## Adjusting the mean nearest-neighbour distance of SiGePb2C4 (P3m1) by pressure

We want to find the pressure at which the mean nearest-neighbour distance of SiGePb2C4 (P3m1) comes to 1.9798 Å, to within 0.0030 Å, and use revPBE calculations in GPAW 26.7.0 for this purpose. It is worth keeping in mind that the runs are limited to a fixed set of settings, namely 0, 5, 10 and 15 GPa.

A first calculation at 0 GPa yields 2.0390 Å.

Our current result is too high. We know from physics that pressure usually brings the atoms closer together. This points to 10 GPa as the next setting, and the calculation gives 1.9968 Å.

The linear estimate from the last two runs is about 14.0 GPa. The nearest available setting is 15 GPa, and there the value is 1.9798 Å.

Since this lies within the tolerance, no further runs are needed. In total the search took three runs.